Problem: find the biaxial strain in the (100) plane for which the strain normal to the plane of GaIn3S4 (Cm) equals -0.69 % within a tolerance of 0.10 %. Calculations use rev-vdW-DF2 in VASP 6.6.1. Consider only -2, -1, +1 and +2 %, since runs at any other setting are not possible here.

We begin at +2 % and obtain -1.44 %.

With the value too low, the next setting is chosen on the side indicated by the fact that a crystal that is stretched in a plane usually gets thinner across it. This is -1 %, and the result is 0.67 %.

Drawing a straight line through the last two results puts the target near +0.9 %. The closest setting available is +1 %. It gives -0.68 %.

Since this agrees with the target -0.69 % within the tolerance, the search stops here.